Selection from crystals of space group Cm for a given mean nearest-neighbour distance

Goal: among 13 crystals of space group Cm, one with a mean nearest-neighbour distance of 2.4014 Å, within 0.0400 Å. Candidates run one by one with r2SCAN in VASP.

Each candidate with its known mean atomic mass:

\begin{tabular}{lr}
\hline
candidate & mean atomic mass (u) \\
\hline
Al2Ga2InAs5 & 68.28 \\
Pb6Te3SeS2 & 147.42 \\
CaMgMo2N6 & 34.03 \\
Ta4WMoC2N4 & 90.30 \\
AlGaIn2O6 & 42.23 \\
In6As5P & 91.21 \\
Ge2Sb2Te3Se2 & 103.28 \\
Pb6TeSe3S2 & 139.32 \\
Ga3In2As5 & 81.34 \\
Ga3AlAs4 & 66.98 \\
AlBPN & 20.69 \\
Nb2O5 & 37.97 \\
Si6GeSn3C2 & 51.77 \\
\hline
\end{tabular}

For crystals of space group Cm, earlier results link a higher mean atomic mass mostly to a larger mean nearest-neighbour distance, which guides the next choice.

The first candidate, Ta4WMoC2N4, gives 2.0756 Å.

That is too low, so the next candidate has a higher mean atomic mass: Pb6TeSe3S2, with 139.32 u. It gives 2.9130 Å.

By a straight line through the last two points, the target lies near 109.37 u in mean atomic mass. Ge2Sb2Te3Se2 (103.28 u) is nearest and gives 2.7212 Å.

The result is too high, so In6As5P follows, its mean atomic mass lower at 91.21 u. Result 2.6165 Å.

The search ended without a match after four runs. From the results so far and the search rule, the wanted crystal should have a mean atomic mass between 90.30 u and 91.21 u, but no untried candidate falls in that range. The closest result was that of In6As5P, at 2.6165 Å.